Finding the pressure that gives CdCu2SiSe2S2 (Fmm2) a target mean nearest-neighbour distance

This work finds, by PBEsol calculations with GPAW, the pressure for which the mean nearest-neighbour distance of CdCu2SiSe2S2 (Fmm2) equals 2.2716 Å to within 0.0008 Å. We considered exclusively the values 0, 0.5, 1 and 2 GPa.

We start at 0 GPa and obtain 2.2755 Å.

At this stage the result is too high. It is known that pressure usually brings the atoms closer together. The search therefore moves to 1 GPa, which yields 2.2670 Å.

Next comes 0.5 GPa, the setting closest to the linear estimate of about 0.46 GPa. It gives 2.2712 Å.

The result agrees with the target of 2.2716 Å within the tolerance, and the search is complete.